Target: a minimum direct gap of 4.073 eV, within 0.060 eV, for one of 14 crystals of space group P-3m1. Calculations are done one at a time with r2SCAN in GPAW 26.7.0. Geometries come from an earlier relaxation with PBE+D3(BJ).

Known mean atomic masses of the candidates:

| candidate | mean atomic mass (u) |
|---|---|
| MgB2Cl8 | 29.96 |
| ZrSnSe2S2 | 72.00 |
| WSeS | 98.29 |
| ZrSnS4 | 56.36 |
| NiO2 | 30.23 |
| HfSnSe4 | 102.18 |
| WMoS4 | 68.01 |
| MgB2I8 | 96.47 |
| WTeSe | 130.14 |
| MoTeSe | 100.84 |
| MgB2Br8 | 62.29 |
| MoSeS | 68.99 |
| Al2SeS | 41.25 |
| TiSn3Se6S2 | 78.50 |

Guide for the choice: in earlier results for crystals of space group P-3m1, a higher mean atomic mass mostly comes with a smaller minimum direct gap. Run 1 is WTeSe. Result: 1.479 eV. The result is below target. Next comes Al2SeS, whose mean atomic mass is lower at 41.25 u, and it gives 2.728 eV. To bring the value up, MgB2Cl8 is chosen (mean atomic mass 29.96 u, lower). Result: 4.086 eV. Close enough to 4.073 eV, so this crystal is the answer. Stopped after three runs.